Among 9 crystals of space group C2/m, we seek a crystal whose longitudinal speed of sound equals 3.291 km/s to within 0.200 km/s. Candidates are calculated one after the other with PET-MAD-S 1.6+D3(BJ), using UPET.

The following table lists the candidates together with their mean nearest-neighbour distance, taken from earlier calculations.

```
candidate,mean nearest-neighbour distance (Å)
Li2InBiS4,2.63
Sb4Te5Se,3.00
Sc5InN6,2.23
Rb4PdPtC4,2.14
Li2ScBiS4,2.62
Y2Sc2InN5,2.27
Al4RuOs,2.58
Cs2NbW2SbO12,2.05
K4AgAuP2,2.85
```

Among crystals of space group C2/m, a larger mean nearest-neighbour distance has mostly gone with a lower longitudinal speed of sound in earlier results, and the choice is made accordingly. Rb4PdPtC4 is calculated first and gives 3.719 km/s. Too high a result calls for a larger mean nearest-neighbour distance. The candidate Sc5InN6, at 2.23 Å, gives 8.809 km/s. Contrary to expectation, the calculation for Sc5InN6 moves the result away from the target. The mean nearest-neighbour distance is therefore not decisive by itself. The search is continued. Since the value is too high, the search moves to a larger mean nearest-neighbour distance and takes Sb4Te5Se (3.00 Å), which yields 2.908 km/s. Joining the two most recent results by a straight line indicates a mean nearest-neighbour distance of about 2.95 Å. Among those left, K4AgAuP2 (2.85 Å) lies nearest and gives 3.357 km/s. The crystal sought has thereby been found, after four runs in total.